## ScS (rock salt): bulk modulus controlled by share of Sc replaced by Mn

To locate the share of Sc replaced by Mn that brings the bulk modulus of ScS (rock salt) to 96.3 GPa (tolerance 1.0 GPa), we carried out a series of r2SCAN calculations with GPAW. Calculations are available only at the following settings: 0, 25, 50 and 100 %.

At 0 %, the calculation gives 105.3 GPa. A value above the target at the limiting setting restricted the search to the settings on the opposite side. Accordingly, 25 % was chosen for the second run, and it gave 100.9 GPa. The straight line through the last two points meets the target at roughly 51 %. We therefore ran 50 %, the nearest available setting, and obtained 96.1 GPa. This agrees with the target of 96.3 GPa within the tolerance, and the search ends after three runs.